Using PBEsol in VASP 6.6.1, we search for the biaxial strain in the (001) plane that gives Mg2Zn5CdO8 (Cm) a mean nearest-neighbour distance of 1.979 Å, within a tolerance of 0.001 Å. Calculations can be done at -1, -0.5, 0, +0.5 and +1 % and at no other settings.

At 0 %, the first result is 1.982 Å. The current value is too high. From physics, stretching a crystal usually moves its atoms apart, so the search moves on to -0.5 %. The result is 1.980 Å. That is within the tolerance, so the search ends here after two runs.